**CdPbSe2 (P6_3mc): minimum direct gap as a function of strain along [11-20] under uniaxial stress**

This entry seeks the strain along [11-20] under uniaxial stress at which CdPbSe2 (P6_3mc) has a minimum direct gap of 1.51 eV. A deviation of 0.01 eV is accepted. The runs use r2SCAN in VASP. The permitted settings are -4.5, -3, -1.5 and 0 %. Runs at other settings are not possible.

Starting at 0 % gives a value of 1.63 eV. The opening run used the extreme setting at one end. Its value lay above the target. The remaining candidates all lie on one side of it. Of these, -3 % comes next. It yields 1.56 eV. A straight line through the two latest points reaches the target at roughly -5.1 %. The setting -4.5 % comes closest. The run there gives 1.51 eV. The result matches the target of 1.51 eV within the tolerance. The search stops after three runs.

The following table records each run described above, from first to last.

```
strain (%)  minimum direct gap (eV)
0                              1.63
-3                             1.56
-4.5                           1.51
```